**Picking a crystal from crystals of space group P-6m2 to match a set elastic constant C11**

The task is to pick from 12 crystals of space group P-6m2 one whose elastic constant C11 is 431.2 GPa, to within 10.0 GPa. I run optB88-vdW calculations in CP2K for one candidate after another. The table below shows the volume per atom for every candidate, taken from earlier calculations.

| candidate | volume per atom (Å³) |
|---|---|
| WMoTe2Se2 | 24.005 |
| SiGe | 22.116 |
| WMo3Te8 | 27.256 |
| WMoTe4 | 27.263 |
| GaInSe2 | 28.290 |
| InSe | 30.816 |
| NbMoN2 | 10.725 |
| GaInS2 | 24.728 |
| ZrWTe2S2 | 23.480 |
| NbWMo2S8 | 18.560 |
| ReSnS4 | 20.764 |
| B2PN | 12.428 |

Earlier results for crystals of space group P-6m2 show that those with a larger volume per atom mostly have a lower elastic constant C11. I use this to choose the next candidate.

I begin with GaInSe2 and get an elastic constant C11 of 70.8 GPa.

Since that falls short, I pick NbMoN2, with the smaller volume per atom of 10.725 Å³. Its result is 565.8 GPa.

To bring the value down I need a larger volume per atom, so I calculate NbWMo2S8 (18.560 Å³) and find 214.8 GPa.

A straight line through the last two results puts the target at a volume per atom of about 13.730 Å³. Of the crystals left, B2PN comes nearest (12.428 Å³), and it gives 425.2 GPa.

This is the crystal I was looking for, found after four runs.